This protocol describes a search through 9 crystals of space group P-43m for a band gap of 3.9 eV, within 0.2 eV. The candidates are calculated one by one with GPAW 26.7.0 at the LDA level. All structures come from a preceding relaxation carried out with r2SCAN. We already know the mean atomic mass of all candidates, as listed here.

\begin{tabular}{lr}
\hline
candidate & mean atomic mass (u) \\
\hline
Be4SO3 & 14.5 \\
Hf3SnO8 & 65.2 \\
In4SbAs3 & 100.7 \\
SnC7 & 25.3 \\
In4Sb3P & 106.9 \\
ZrHf3O8 & 62.9 \\
In4Bi3As & 145.1 \\
AlIn3N4 & 53.4 \\
Sn7C & 105.4 \\
\hline
\end{tabular}

Previous results for crystals of space group P-43m suggest a rule we can use here: a higher mean atomic mass mostly comes with a smaller band gap. We pick candidates accordingly.

1. We begin with ZrHf3O8. Result: 4.2 eV.
2. That is too high, so a crystal with a higher mean atomic mass is next: Hf3SnO8, with a mean atomic mass of 65.2 u. It gives 3.9 eV.

That meets the target of 3.9 eV, so the search stops with this crystal.